Biaxial strain in the (0001) plane needed for a target effective hole mass in Sn2SeS3 (P3m1)

At which biaxial strain in the (0001) plane does the effective hole mass of Sn2SeS3 (P3m1) reach 0.66 mₑ, within 0.01 mₑ? Calculations with PBE+D3(BJ) in Quantum ESPRESSO answer this. The data set covers -1, -0.5, 0 and +0.5 % and no other settings.

The first run, at −1 %, gives 0.51 mₑ.
The first result, from an end setting, was too low. Settings on one side are all that is left. We try 0 % next. The result is 0.58 mₑ.
The direction is right, but the step was too small. A run at +0.5 % gives 0.66 mₑ.
The target is met within the tolerance. The search ends after three runs.